Which of the 11 crystals that contain niobium has a bulk modulus of 255.5 GPa, within 4.0 GPa, is found by calculating candidates in turn with PET-MAD-S 1.6 in UPET.

The following table lists the formation energy of each candidate, known from earlier calculations.

```
candidate   structure  formation energy (eV/atom)
TaNb6P7         P-6m2                       -1.10
Zr7Nb2          P-6m2                        0.07
NbMo             Cmme                       -0.04
Ta2NbW5        I4/mmm                       -0.07
HfTa2NbC4      I4/mmm                       -0.83
TiNbMo2       Heusler                       -0.09
NbNF             Cmmm                       -1.68
Ta3NbC4          Pmmm                       -0.73
Zr2HfNb2N5         Cm                       -1.65
Nb3CN2           Immm                       -1.03
Nb2WMo           Cmmm                       -0.04
```

In earlier results for crystals that contain niobium, the formation energy and the bulk modulus mostly move in opposite directions: a higher formation energy, a lower bulk modulus. This trend guides the search among the candidates. The first candidate is Ta3NbC4. Its bulk modulus comes out at 246.8 GPa. The value is below the target. The next candidate, HfTa2NbC4, has a lower formation energy of -0.83 eV/atom and yields 257.1 GPa. The tolerance is met, and the search ends with this crystal.